Locating a prescribed effective hole mass within crystals that contain sulfur

The aim is to find, among 9 crystals that contain sulfur, one with an effective hole mass of 0.66 mₑ, within 0.02 mₑ. Candidates are calculated one after the other with optB88-vdW in SIESTA 5.4.2. The crystal structures were relaxed beforehand with PBE+D3(BJ). The table lists the band gap of every candidate, taken from earlier calculations.

| candidate | structure | band gap (eV) |
|---|---|---|
| SbAsSeSI2 | Pm | 1.19 |
| W4S3O5 | Cm | 1.05 |
| Al4TeSeS2 | P3m1 | 0.51 |
| Sn5Se3S7 | P3m1 | 0.55 |
| CuH4C5SN3 | P2_1 | 1.31 |
| WSeS | P-3m1 | 0.76 |
| MoSeS | P-6m2 | 0.68 |
| MoSeS | Imm2 | 0.73 |
| Hf4Se5S3 | Cm | 0.42 |

For crystals that contain sulfur, earlier results link a larger band gap to a larger effective hole mass in most cases. Candidates are chosen with this in mind.

First, CuH4C5SN3 is calculated. Result: 1.26 mₑ. Since the value is above the target, the search moves to a smaller band gap. MoSeS (P-6m2), at 0.68 eV, yields 0.78 mₑ. Fitting a straight line to the last two points places the target near a band gap of 0.52 eV. Al4TeSeS2, with 0.51 eV, is nearest among those left and yields 0.32 mₑ. This is too low, so the next candidate has a larger band gap: Sn5Se3S7, with 0.55 eV. It gives 0.58 mₑ. The search ended without a match. From the results so far and the search rule, the wanted crystal should have a band gap between 0.55 eV and 0.68 eV. No untried candidate lies in that range. Closest result: Sn5Se3S7, with 0.58 mₑ.